# Searching indium-doped crystals for a target maximum gap near the Fermi level

We search 12 indium-doped crystals for a maximum gap near the Fermi level of 0.5 eV, within 0.1 eV, calculating one candidate at a time with PBEsol in VASP.

Known from earlier work, the change in volume per atom of each candidate is shown below.

| candidate | crystal structure | defect | change in volume (%) |
|---|---|---|---|
| SiGeSnN4 | Cm | In-doped, cell of 28 atoms | 0.285 |
| Zn2SiO4 | I-42d | In-doped, cell of 28 atoms | 4.915 |
| Mg3Pb3SeS5 | P3m1 | In-doped, cell of 48 atoms | -0.602 |
| ScGaCu2O4 | P-3m1 | In-doped, cell of 32 atoms | 2.810 |
| GeO2 | P3_121 | In-doped, cell of 27 atoms | 3.320 |
| Si4SnC5 | P3m1 | In-doped, cell of 40 atoms | -0.218 |
| Zn2Sn3O8 | P6_3mc | In-doped, cell of 26 atoms | 4.207 |
| Si5SnC6 | Cm | In-doped, cell of 36 atoms | 2.421 |
| MgSiN2 | R-3m | In-doped, cell of 28 atoms | 4.739 |
| Mg2SiSnN4 | I-4 | In-doped, cell of 32 atoms | 3.900 |
| MgO | rock salt | In-doped, cell of 32 atoms | 4.652 |
| Na2CdSiO4 | C222_1 | In-doped, cell of 32 atoms | 3.247 |

Among indium-doped crystals, a larger change in volume per atom has mostly gone with a larger maximum gap near the Fermi level in earlier results, and the search uses this. First comes In-doped GeO2, whose maximum gap near the Fermi level is 2.9 eV. To lower the result, we choose In-doped Mg3Pb3SeS5, whose change in volume per atom of -0.602 % is smaller. The calculation gives 0.5 eV. That settles the search: this crystal is the one wanted.